Dependence of the band gap of SnF4 (I4/mmm) on the biaxial strain in the (001) plane

The question here is which biaxial strain in the (001) plane gives SnF4 (I4/mmm) a band gap of 4.08 eV, within 0.01 eV. It is answered by a series of SCAN calculations in GPAW 26.7.0. The atomic positions and cell shapes were optimized in advance with another method, r2SCAN+D3(BJ). Calculations are available only at the settings -1.6, -0.8, 0, +0.8 and +1.6 %.

The first run, at +0.8 %, gives 4.01 eV. Since the result is too low and its dependence on the setting is not yet known, a second calculation is made at +1.6 %, giving 3.99 eV.

A linear estimate from the last two results places the target near −2.00 %. The closest setting that can be used is −1.6 %, and it yields 4.07 eV. That result is within the tolerance, and the search is complete after three runs.